The question is which of 8 crystals of two elements reaches a density of 4.57 g/cm³, to within 0.40 g/cm³. Each candidate is calculated in turn using r2SCAN in the unnamed plane-wave code. Below, the table lists the mean atomic mass of each candidate, which is already known.

\begin{tabular}{lrr}
\hline
candidate & structure & mean atomic mass (u) \\
\hline
CoPd & C2/m & 83 \\
TaMo2 & I4/mmm & 124 \\
AlAu2 & I4/mmm & 140 \\
Al3Cu & Cmmm & 36 \\
Si7C3 & Imm2 & 23 \\
CdSe & NiAs type & 96 \\
V3W & Fm-3m & 84 \\
Cu2Pt & I4/mmm & 107 \\
\hline
\end{tabular}

For crystals of two elements, earlier results show that a higher mean atomic mass mostly goes with a higher density, and the choice of candidates followed this trend.

1. Starting with Cu2Pt, the calculated density is 13.99 g/cm³.
2. This is too high, so a crystal with a lower mean atomic mass is next: Si7C3, whose mean atomic mass is 23 u. It gives 2.86 g/cm³.
3. A straight line through the last two results puts the target at a mean atomic mass of about 36 u. Of the remaining candidates, Al3Cu comes nearest (36 u), and it gives 4.09 g/cm³.
4. The value lies below the target. The next candidate, CoPd, has a higher mean atomic mass of 83 u and gives 10.45 g/cm³.

The search ends here without a match. After four runs, the results and the search rule place the mean atomic mass of the wanted crystal between 36 u and 83 u, but no remaining candidate falls in that interval. Al3Cu came closest at 4.09 g/cm³.